Our goal is a crystal with a density of 6.669 g/cm³, allowing 0.400 g/cm³ either way. There are 16 crystals of space group P-4m2 to choose from, and each calculation, done with PBEsol in VASP, covers one of them. We already know the mean atomic mass of every candidate, as listed below.

| candidate | mean atomic mass (u) |
|---|---|
| Co3Ni3Pt2 | 92.88 |
| Y2O3 | 45.16 |
| TaVCu6Se8 | 77.81 |
| Al6AsP5 | 32.64 |
| In4Sb3N | 104.82 |
| Mg3HgS4 | 50.22 |
| Gd2AuBi4 | 192.48 |
| KLiH2O2 | 13.34 |
| Ni3Ag3Sn2 | 92.14 |
| CdSnP2 | 73.27 |
| GaIn3As4 | 89.23 |
| ZrSiO4 | 30.55 |
| Ge2SnPb | 117.79 |
| Mg2AgPdSb2 | 84.40 |
| GaAlSb2 | 85.06 |
| V2Cu3Ir3 | 108.65 |

To choose the next candidate, we use a trend from earlier results for crystals of space group P-4m2: where the mean atomic mass is higher, the density is mostly higher too.

1. Our first calculation is for KLiH2O2, and it gives a density of 1.964 g/cm³.
2. Since the result is too low, CdSnP2 comes next. Its mean atomic mass of 73.27 u is higher. The calculation gives 4.852 g/cm³.
3. Drawing a straight line through the last two points, we expect the target near a mean atomic mass of 110.98 u. The closest candidate left is V2Cu3Ir3, at 108.65 u. Its result is 14.119 g/cm³.
4. A straight line through the last two results puts the target at a mean atomic mass of about 80.21 u. Of the remaining candidates, TaVCu6Se8 comes nearest (77.81 u), and it gives 6.016 g/cm³.
5. A linear estimate from the last two results suggests a mean atomic mass of roughly 80.30 u. We take Mg2AgPdSb2, whose mean atomic mass of 84.40 u is nearest, and get 6.531 g/cm³.

The result is close enough, so the search can stop here with this crystal.